**Finding the biaxial strain in the (001) plane that gives Ge3Sn5O8 (P4mm) a chosen minimum direct gap**

Our target is a minimum direct gap of 1.383 eV for Ge3Sn5O8 (P4mm), within 0.010 eV. We vary the biaxial strain in the (001) plane and calculate each setting with rev-vdW-DF2 in VASP 6.6.1. The answer has to come from a fixed set of settings, because runs are possible only at -2.4, -1.2, 0, +1.2 and +2.4 %.

At 0 %, our first run yields 1.445 eV.
That is too high, and one run does not show which way to go, so we try +1.2 %. It gives 1.380 eV.
We are now within the tolerance, so no further run is needed. The search takes two runs in total.